# The electron affinity of films with (010) faces that contain arsenic and the search for a match

We look among 8 films with (010) faces that contain arsenic for an electron affinity of 4.65 eV, within 0.04 eV. The electron affinity is computed for a single candidate at a time, using SCAN in VASP. The atom positions and cell shapes come from an earlier relaxation with r2SCAN.

The band gap of every candidate is already known from earlier calculations. Here they are.

<table>
<tr><th>candidate</th><th>crystal structure</th><th>film</th><th>band gap (eV)</th></tr>
<tr><td>AlIn2AsP2(010)</td><td>Cm</td><td>4.1 Å</td><td>2.148</td></tr>
<tr><td>Al6SbAs3P2(010)</td><td>Cm</td><td>6.1 Å</td><td>1.129</td></tr>
<tr><td>Sr3As4(010)</td><td>Fdd2</td><td>4.4 Å</td><td>1.281</td></tr>
<tr><td>AlIn2As2P(010)</td><td>Imm2</td><td>18.7 Å</td><td>1.192</td></tr>
<tr><td>Ga2InAs3(010)</td><td>Imm2</td><td>18.7 Å</td><td>0.761</td></tr>
<tr><td>AlGa2As2P(010)</td><td>Cm</td><td>5.9 Å</td><td>0.581</td></tr>
<tr><td>B3SbAs2(010)</td><td>Imm2</td><td>10.5 Å</td><td>0.214</td></tr>
<tr><td>In3SbAsP(010)</td><td>Cm</td><td>6.5 Å</td><td>0.611</td></tr>
</table>

Earlier results for films with (010) faces that contain arsenic show a pattern. Those with a larger band gap mostly have a smaller electron affinity. This guides the choice of the next candidate.

The search begins with AlIn2As2P(010). The calculation gives 3.96 eV. That is too low. So the next crystal should have a smaller band gap. We pick Ga2InAs3(010), with 0.761 eV. It gives 4.28 eV. Fitting a straight line to the last two results gives a band gap of about 0.263 eV. So B3SbAs2(010) is next, at 0.214 eV. Its result is 4.67 eV. This is the crystal the search was looking for.